Target: a volume per atom of 8.216 Å³ for AlBN2 (P3m1), within 0.020 Å³. The setting varied is biaxial strain in the (10-10) plane, and each run is carried out with PBE in VASP. No intermediate settings are available, as runs are limited to -2.4, -1.2, 0, +1.2 and +2.4 %.

The search begins with a run at 0 %. The result is 8.351 Å³. Because stretching a crystal usually gives it more volume and the current value is too high, the workflow selects −1.2 % as the next setting. It returns 8.228 Å³. This lies within the tolerance, so the search ends.